Search over strain along [010] under uniaxial stress for a chosen mean nearest-neighbour distance of Al2Ru (Fddd)

At which strain along [010] under uniaxial stress does the mean nearest-neighbour distance of Al2Ru (Fddd) come to 2.5420 Å, within 0.0004 Å? The search answers this with LDA calculations in the unnamed plane-wave code. Calculations are available only at -1.5, -0.75, 0, +0.75 and +1.5 %.

The starting point is 0 %. There the value is 2.5460 Å. The value so far is above the target. The direction of change is not yet known. A second run at -1.5 % gives 2.5503 Å. By a straight line through the last two results, the target lies at about +1.40 %. Of the available settings, +1.5 % is nearest. It yields 2.5422 Å. This value is close enough to the target. The search is complete.